At which pressure does the volume per atom of NiPtSi (P6_3/mmc) come to 12.131 Å³, within 0.020 Å³? We find out with PBEsol in Quantum ESPRESSO 7.5. Our data set gives results at 0, 2.5, 5, 7.5 and 10 GPa only.

We begin with 0 GPa. This gives 12.377 Å³. Here pressure lowers the volume per atom. Our result is too high, so 2.5 GPa is the sensible next step. It yields 12.247 Å³. A straight line through the last two runs reaches the target at about 4.7 GPa. The nearest available setting is 5 GPa. It gives 12.131 Å³. This lies within the tolerance of the target, so the search ends.

Read the table from top to bottom to follow the runs as they happened.

| pressure (GPa) | volume per atom (Å³) |
|---|---|
| 0 | 12.377 |
| 2.5 | 12.247 |
| 5 | 12.131 |